## Screening crystals of two elements for a set energy of the first bright exciton

The task: find, among 10 crystals of two elements, a crystal whose energy of the first bright exciton comes within 0.090 eV of 3.067 eV. VASP 6.6.1 computes one candidate after the other with HSE06+BSE. All calculations start from crystal structures that r2SCAN+rVV10 has already relaxed. The following table gives the known mean atomic mass of each candidate.

| candidate | structure | mean atomic mass (u) |
|---|---|---|
| BN | wurtzite | 12.41 |
| CS2 | rutile | 25.38 |
| BN | Fmm2 | 12.41 |
| Se2C | rutile | 56.65 |
| MoO3 | Pnma | 35.99 |
| BS | R-3m | 21.44 |
| BN | P-6m2 | 12.41 |
| MoO3 | P2_1/m | 35.99 |
| AlS | R-3m | 29.52 |
| BN | R3m | 12.41 |

The search draws on a trend in earlier results for crystals of two elements. Those with a higher mean atomic mass mostly show a lower energy of the first bright exciton.

1. BS goes first, with an energy of the first bright exciton of 3.798 eV.
2. Since the value lies above the target, we choose CS2 for its higher mean atomic mass, 25.38 u. Its result is 3.100 eV.

This is the crystal the search is after, found after two runs.